# Searching crystals that contain barium for a given formation energy

Out of 10 crystals that contain barium, which one has a formation energy of -2.05 eV/atom, within 0.09 eV/atom? We calculate formation energy one candidate at a time with PBEsol in VASP. The table below collects the mean nearest-neighbour distance of the candidates, as found in earlier calculations.

<table>
<tr><th>candidate</th><th>mean nearest-neighbour distance (Å)</th></tr>
<tr><td>Ba6LiBiN2 (P-6m2)</td><td>2.898</td></tr>
<tr><td>BaGa2 (P4/nmm)</td><td>2.926</td></tr>
<tr><td>BaCaZrNbO6 (Amm2)</td><td>2.141</td></tr>
<tr><td>Ba2CuWO6 (I4/m)</td><td>2.101</td></tr>
<tr><td>BaTi2SnO6 (Amm2)</td><td>1.991</td></tr>
<tr><td>BaCaSn2O6 (Amm2)</td><td>2.146</td></tr>
<tr><td>BaBr2 (fluorite)</td><td>3.289</td></tr>
<tr><td>Ba3Fe2TeO5 (P4/mmm)</td><td>2.313</td></tr>
<tr><td>Ba3ZnCd2 (P-3m1)</td><td>3.535</td></tr>
<tr><td>BaSn2PbS6 (P4/mmm)</td><td>2.683</td></tr>
</table>

Here's a helpful pattern: among crystals that contain barium, the mean nearest-neighbour distance and the formation energy tend to rise together. A larger mean nearest-neighbour distance mostly means a higher formation energy. We start with BaGa2, and its formation energy comes out at -0.47 eV/atom. Too high. Next is Ba2CuWO6, whose mean nearest-neighbour distance is smaller at 2.101 Å, and it gives -2.35 eV/atom. Fitting a straight line through the last two results, we'd want a mean nearest-neighbour distance of roughly 2.233 Å. Ba3Fe2TeO5 comes closest among the rest at 2.313 Å. It gives -1.93 eV/atom. A linear estimate from the last two runs points to a mean nearest-neighbour distance of around 2.252 Å. So next is BaCaSn2O6, at 2.146 Å, and the result is -2.28 eV/atom. If you put the results so far next to the rule that guided the search, the window for mean nearest-neighbour distance is 2.146 Å to 2.313 Å. That's where the crystal we're after should be. The trouble is that none of the remaining candidates lands there. Our nearest result is for Ba3Fe2TeO5: -1.93 eV/atom.